Which of 11 crystals that contain thallium has a Debye temperature of 154.5 K, to within 2.0 K? We calculate the Debye temperature with PET-OMAD-S in UPET, one candidate at a time.

For every candidate the mean atomic mass is known beforehand, and we list it below.

| candidate | mean atomic mass (u) |
|---|---|
| Y3TlC (Pm-3m) | 97 |
| LaTl3 (Cu3Au type) | 188 |
| TlAgSe2 (I-42d) | 118 |
| CaTl2Sn (P4/mmm) | 142 |
| YTlTe2 (R-3m) | 137 |
| NaTlSb2Se4 (C2/m) | 98 |
| Tl2SnSe3 (P-1) | 127 |
| TlBiTe2 (R-3m) | 167 |
| AlInTl2Se4 (I-42m) | 108 |
| Cs2InTlCl6 (P4/mmm) | 80 |
| Tl2Bi2TeSe3 (Cm) | 149 |

Among crystals that contain thallium, a higher mean atomic mass has mostly gone together with a lower Debye temperature in earlier results, and this guides our choice.

The first candidate is LaTl3, and its Debye temperature comes out as 143.0 K.

The value lies below the target. Moving to a lower mean atomic mass, we calculate TlBiTe2, whose mean atomic mass is 167 u, and get 149.7 K.

The last two results, joined by a straight line, reach the target at a mean atomic mass of roughly 152 u. Tl2Bi2TeSe3, with 149 u, is the nearest candidate left, and its result is 156.5 K.

This is the crystal we were looking for, and the search ends here after three runs.